This entry tracks a search over biaxial strain in the (001) plane for SiGe5 (Imm2). The target is a density of 4.86 g/cm³ within 0.01 g/cm³, and each run uses PBEsol in the unnamed code. We can run at -0.75, 0, +0.75 and +1.5 %, with nothing in between.

Run 1, at +1.5 %, comes out at 4.77 g/cm³.

With the value too low and the fact that stretching a crystal usually lowers its density, +0.75 % is the next setting to run. It yields 4.82 g/cm³.

Drawing a straight line through the two latest results puts the target at about +0.15 %, so 0 % is used as the nearest available setting. Result: 4.86 g/cm³.

This meets the tolerance. Search finished.